A linear thermal expansion coefficient at 300 K of 1.82 ×10⁻⁶/K is wanted, within 0.30 ×10⁻⁶/K. The candidates are 8 crystals that contain cadmium. Each is calculated in turn, with LDA in VASP 6.6.1. Earlier calculations give the following values of shear modulus for the candidates.

```
candidate           shear modulus (GPa)
HgCdSe2 (P-4m2)                   15.24
CdF2 (fluorite)                   36.61
Cd2TeSe (P-4m2)                   15.31
CdSe (zinc blende)                16.27
Cd3HgSe4 (P-43m)                  15.64
ZnCdTe2 (P-4m2)                   19.16
CdGeN2 (R-3m)                     89.24
CdZnS2 (P-4m2)                    25.55
```

For crystals that contain cadmium, earlier results indicate that shear modulus and linear thermal expansion coefficient at 300 K mostly rise together. The candidates are chosen with this in mind. First, CdZnS2 is calculated. The result is 4.70 ×10⁻⁶/K. The value is too high. The next candidate, HgCdSe2, has a lower shear modulus (15.24 GPa). For it, 1.96 ×10⁻⁶/K is obtained. With this crystal, the search is complete after two runs.